## Biaxial strain in the (010) plane as a control on the volume per atom of GaIn3Sb2As2 (Cm)

Which biaxial strain in the (010) plane gives GaIn3Sb2As2 (Cm) a volume per atom of 30.2 Å³, within 0.1 Å³, is the question here, and calculations with r2SCAN in VASP settle it. We restrict the runs to -1.2, 0, +1.2 and +2.4 %, and no intermediate settings are computed.

The search starts at +1.2 %, where the result is 30.7 Å³. The current result is too high, and stretching a crystal usually gives it more volume. The next run therefore uses 0 % and yields 30.2 Å³. With this result inside the tolerance, the search concludes.